The aim of this part was to find the biaxial strain in the (0001) plane at which the minimum direct gap of Cd2TeSe (R3m) reached 0.59 eV, within 0.01 eV. To answer this, calculations were run with r2SCAN in VASP 6.6.1. Before these calculations, all structures had been relaxed with PBE. Runs were possible only at the settings -3, -1.5, 0, +1.5 and +3 %, so the calculations were limited to these values.

A first run was made at 0 %. It gave 0.55 eV.

The value was below the target. Since one run could not show the direction, a second run was made at +1.5 %, which gave 0.59 eV. Since this lay within the tolerance, no further runs were needed, and two runs had been made in total.